The aim is to find the pressure at which the volume per atom of MnGeO3 (R-3) reaches 9.543 Å³, within 0.040 Å³. This is determined by calculations with r2SCAN in VASP 6.6.1. Calculations can be carried out only at the following settings: 0, 5, 10, 15 and 20 GPa.

The initial run is made at 0 GPa and gives 10.441 Å³. At this stage the result was too high. It is known that pressure lowers the volume per atom. Accordingly, the search moved to 10 GPa, where the calculated value was 9.945 Å³. Drawing a straight line through the two latest results gives about 18.1 GPa for the target. The run is made at 20 GPa, the nearest available setting, and yields 9.556 Å³. This result lies within the tolerance, and the search ended.

The table below lists each run in the sequence in which it was performed.

```json
[
  {"pressure (GPa)": 0, "volume per atom (Å³)": 10.441},
  {"pressure (GPa)": 10, "volume per atom (Å³)": 9.945},
  {"pressure (GPa)": 20, "volume per atom (Å³)": 9.556}
]
```